# Which pressure gives Ba2ZnWO6 (Fm-3m) the wanted mean nearest-neighbour distance

This entry looks for the pressure at which Ba2ZnWO6 (Fm-3m) has a mean nearest-neighbour distance of 2.1686 Å, within 0.0020 Å. The runs use PET-OMat-S in UPET. Calculations can be run at 0, 2, 4 and 8 GPa and at no other settings.

Starting at 0 GPa gives a value of 2.1733 Å. The value so far is too high. It is known that pressure usually brings the atoms closer together. The next setting is therefore 2 GPa. It gives 2.1651 Å. The results for 0 GPa and 2 GPa lie on either side of 2.1686 Å. These two settings are neighbours, so nothing lies between them. Neither is close enough. 2 GPa comes closest, with 2.1651 Å. Interpolating in a straight line gives about 1.1 GPa.